We screen 9 films with (010) faces for an ionisation energy of 7.684 eV, with a tolerance of 0.100 eV. Each calculation uses HSE06 in VASP and treats a single candidate. All structures had been relaxed with r2SCAN before these calculations.

Known values of the band gap, from earlier calculations, are listed for each candidate in the table.

<table>
<tr><th>candidate</th><th>crystal structure</th><th>film</th><th>band gap (eV)</th></tr>
<tr><td>Pb4Te2SeS(010)</td><td>C2/m</td><td>6.6 Å</td><td>0.40</td></tr>
<tr><td>MgSc2GeO6(010)</td><td>P2_1/c</td><td>8.0 Å</td><td>4.53</td></tr>
<tr><td>ZrGeO4(010)</td><td>P2_1/c</td><td>9.3 Å</td><td>4.64</td></tr>
<tr><td>GaIn4Sb3As2(010)</td><td>Cm</td><td>8.9 Å</td><td>1.45</td></tr>
<tr><td>OsP2(010)</td><td>Pnnm</td><td>8.8 Å</td><td>0.70</td></tr>
<tr><td>ScAlN2(010)</td><td>Pna2_1</td><td>10.3 Å</td><td>3.63</td></tr>
<tr><td>ZnHg2Te3(010)</td><td>Imm2</td><td>20.6 Å</td><td>1.02</td></tr>
<tr><td>Ag2PdO2(010)</td><td>Immm</td><td>4.5 Å</td><td>0.43</td></tr>
<tr><td>CuAgS(010)</td><td>Cmcm</td><td>6.7 Å</td><td>1.50</td></tr>
</table>

The choice of candidates follows a trend in earlier results for films with (010) faces. There, a larger band gap mostly comes with a higher ionisation energy. The first candidate is Pb4Te2SeS(010). Its ionisation energy comes out as 4.632 eV. This falls short of the target. The next candidate has a larger band gap. We choose ZrGeO4(010), with 4.64 eV, which yields 8.714 eV. Fitting a straight line to the last two results gives a band gap of about 3.57 eV. Of the candidates left, ScAlN2(010) lies closest with 3.63 eV. The calculation returns 5.297 eV. We draw a straight line through the last two results. It places the target near a band gap of 4.34 eV. The nearest remaining candidate, MgSc2GeO6(010) at 4.53 eV, gives 7.342 eV. A total of four runs did not yield the wanted crystal. The search rule, together with these results, points to a band gap between 4.53 eV and 4.64 eV. None of the untried candidates has a band gap within these bounds. The result closest to the target was that of MgSc2GeO6(010), at 7.342 eV.